At which thickness of a film with (110) faces does the band gap of CdS (zinc blende) come to 1.53 eV, within 0.01 eV? I settle this with PBEsol calculations in GPAW. The protocol allows runs at 6.2, 8.3, 10.4 and 12.5 Å and at no other settings.

I begin with a run at 6.2 Å and obtain 1.74 eV. I began at the extreme setting of the range. That result was above the target, which leaves only the settings on one side. With 8.3 Å I get 1.65 eV. Moving in the same direction, I run next at 10.4 Å and obtain 1.53 eV. With this the target is met, and I close the search after three runs.